**Search among crystals of two elements for a target Debye temperature**

Which of 13 crystals of two elements has a Debye temperature of 237.19 K, within 10.00 K? Candidates are calculated one by one, using SevenNet-0 in SevenNet.

Known values of mean atomic mass for the candidates are as follows.

```
candidate    structure  mean atomic mass (u)
AlP        zinc blende                 28.98
Li3As            Fm-3m                 23.94
ZnO        zinc blende                 40.69
TiC        zinc blende                 29.94
GdCd2      cubic Laves                127.36
FeRu              R-3m                 78.46
Mg3P2            P-3m1                 26.97
Mn5Al2            R-3m                 46.95
Cu7Ag            P-6m2                 69.09
BP         zinc blende                 20.89
ScBi         rock salt                126.97
WN           NiAs type                 98.92
NbW3            P4/mmm                161.11
```

In crystals of two elements, earlier calculations show the Debye temperature tending to be lower when the mean atomic mass is higher. Candidates are chosen with this in mind.

1. AlP was calculated first and gives 442.84 K.
2. Being too high, this points towards a higher mean atomic mass. The candidate WN, with a mean atomic mass of 98.92 u, gives 442.38 K.
3. Since the value is too high, the search moves to a higher mean atomic mass and takes NbW3 (161.11 u), which yields 229.12 K.

That matches the target of 237.19 K, so this is the crystal being looked for.